Search over share of In replaced by Al for a target density of In (I4/mmm)

It is to be determined at which share of In replaced by Al the density of In (I4/mmm) is 7.5 g/cm³, with a tolerance of 0.2 g/cm³. PBEsol calculations in ABINIT are used for this. The runs are limited to 0, 25, 50, 75 and 100 %, and no other settings can be calculated.

A first run was made at 75 %, giving 4.4 g/cm³.

This value is too low, and from a single run the direction of the correction cannot be told, so a second run was made at 50 %. It gave 5.5 g/cm³.

According to a straight line through the last two points, the target lies at about 5 %. A run at the nearest setting, 0 %, yielded 7.5 g/cm³.

This agrees with the target of 7.5 g/cm³ within the tolerance. The search is therefore completed, after three runs.